We look for a crystal with a band gap of 1.3 eV, allowing 0.1 eV. There are 8 candidates, all crystals that contain magnesium. The calculations use PBE+D3 in CP2K, one candidate at a time. The crystal structures were relaxed beforehand with a different method, PBEsol. Each candidate's mean atomic mass is known in advance. It is given below.

\begin{tabular}{lr}
\hline
candidate & mean atomic mass (u) \\
\hline
Mg2ZnO3 (Immm) & 27.00 \\
Mg2Zn2Te3Se (Pm) & 80.14 \\
MgZn3O4 (Cm) & 35.56 \\
Mg4Si3GeN8 (P1) & 22.89 \\
MgCdO2 (P-4m2) & 42.18 \\
MgAu (CsCl type) & 110.64 \\
MgZn4Te5 (R3m) & 92.38 \\
MgSb2 (P2\_1/m) & 89.27 \\
\hline
\end{tabular}

Earlier results for crystals that contain magnesium show that a higher mean atomic mass mostly goes with a smaller band gap. We use this to choose.

1. The calculation for MgCdO2 comes first. It gives a band gap of 1.0 eV.
2. The value is too low. A lower mean atomic mass should help, so we try Mg2ZnO3 (27.00 u). It gives 2.8 eV.
3. The last two results give a straight line. The target lies at a mean atomic mass of about 39.65 u. Of the candidates left, MgZn3O4 is closest (35.56 u). It gives 1.3 eV.

So this is the crystal we wanted. It meets 1.3 eV.